This section asks which of 10 crystals that contain calcium reaches a Debye temperature of 494 K, to within 10 K. Candidates are calculated one by one with SevenNet-0+D3(BJ) in SevenNet 0.13.0.

The table below lists the volume per atom for each candidate. The values come from earlier calculations.

\begin{tabular}{lrr}
\hline
candidate & structure & volume per atom (Å³) \\
\hline
SrCaZr2O6 & Cmmm & 13.8 \\
Ca2HfSnO6 & C2/m & 12.8 \\
SrCa2Ga3Ge3H3 & R3 & 17.5 \\
SrCaHf2O6 & P4/mmm & 13.8 \\
CaWS4 & I4\_1/a & 23.3 \\
Sr2CaGa3Ge3H3 & R3 & 18.1 \\
CaHfTiPbO6 & Pm & 13.2 \\
Sr3Ca2O5 & C2/m & 15.8 \\
BaSrCa2F8 & P2/m & 16.0 \\
Ca4SbAsO & I4mm & 23.5 \\
\hline
\end{tabular}

Among crystals that contain calcium, a larger volume per atom mostly goes with a lower Debye temperature, as earlier results show. The search uses this to choose the next candidate.

The search starts with CaHfTiPbO6, which gives 365 K.

Since the result is too low, Ca2HfSnO6 is chosen next for its smaller volume per atom of 12.8 Å³. It yields 499 K.

With this result, the target of 494 K is met within the tolerance. The crystal sought has thus been found.